Strain along [010] under uniaxial stress as a means of adjusting the band gap of LuTaO4 (P2/c)

The question was at which strain along [010] under uniaxial stress the band gap of LuTaO4 (P2/c) comes to 5.994 eV, within 0.005 eV. We answered it with HSE06@PBE calculations in GPAW 26.7.0. Structural relaxation was carried out earlier with a separate method, PBEsol. No setting other than -1, 0, +1 and +2 % is accessible to the calculations.

The initial run at +1 % resulted in 6.038 eV.

The value was too high, but one run cannot show the direction. We therefore ran a second calculation at 0 % and obtained 6.011 eV.

Drawing a straight line through the last two results gives about -0.6 % for the target. The closest setting available, -1 %, gave 5.997 eV.

This meets the tolerance. In total, the search required three runs.